## Screening crystals that contain barium for a target formation energy

This section describes a search among 12 crystals that contain barium for one whose formation energy equals -2.3254 eV/atom, within 0.0900 eV/atom. Each candidate is calculated individually with PBEsol in Quantum ESPRESSO 7.5.

The table below lists the previously calculated volume per atom for each of the candidates.

\begin{tabular}{lrr}
\hline
candidate & structure & volume per atom (Å³) \\
\hline
BaSrHfTiO6 & P4mm & 13.2 \\
BaCaZr2O6 & Imm2 & 13.8 \\
Ba3Zn2Cd & P-3m1 & 33.2 \\
Ba2MgWSe6 & Fm-3m & 25.9 \\
BaCa2PbBiSbS & I4mm & 32.9 \\
Ba2Sr2P2O & I4/mmm & 27.6 \\
Ba2C2S2IN2Cl & Pm & 24.7 \\
Ba8ZrHfO12 & R-3 & 18.0 \\
Ba2TaFeO6 & Fm-3m & 13.2 \\
BaHfO2 & R3m & 19.6 \\
BaSrZr2O6 & Pmm2 & 14.4 \\
BaMgAg2P2O8 & P-3m1 & 12.4 \\
\hline
\end{tabular}

In earlier results for crystals that contain barium, those with a larger volume per atom have mostly shown a higher formation energy. The search makes use of this relation when selecting candidates.

The first candidate is Ba2Sr2P2O, whose formation energy comes out as -1.6059 eV/atom. As the result is too high, a candidate with a smaller volume per atom is taken next. For Ba2C2S2IN2Cl (24.7 Å³), the calculation gives -1.0242 eV/atom. Against the expected trend, Ba2C2S2IN2Cl lies further from the target than before. The volume per atom evidently does not determine the result alone, and the search proceeds. Being above the target, this result points to a crystal with a smaller volume per atom. BaSrZr2O6, whose volume per atom is 14.4 Å³, gives -3.3516 eV/atom. Fitting a straight line to the last two points gives a volume per atom of roughly 18.9 Å³ for the target. Among the candidates left, BaHfO2, with 19.6 Å³, is closest. Its result is -2.3590 eV/atom. This is the crystal that was sought, and the search concludes here.